## A crystal with the wanted density among crystals that contain magnesium

I search 10 crystals that contain magnesium for a density of 5.1 g/cm³, within 0.2 g/cm³. Each candidate gets its own r2SCAN calculation in the unnamed plane-wave code. The table below lists the mean atomic mass of each candidate, which is already known.

```
candidate       structure  mean atomic mass (u)
MgZn3O4                Cm                    36
MgBi2O6            Pmn2_1                    60
KMgP               P4/nmm                    31
Mg6As3P              R-3m                    40
MgSiSbAs       I2_12_12_1                    62
MgZn2CdTe4          P-4m2                    97
MgS             NiAs type                    28
Mg2ZnCd2HgTe6          P1                   109
Mg4Te3Se            P-4m2                    70
La2MgIn9            P-3m1                   111
```

Earlier results for crystals that contain magnesium show that those with a higher mean atomic mass mostly have a higher density, and I use that to guide the choice. My first calculation is for KMgP and gives 2.1 g/cm³. Too low, so I move to a higher mean atomic mass. MgZn2CdTe4 has 97 u and comes out at 5.1 g/cm³. That is within the tolerance, so this is the crystal the search was for.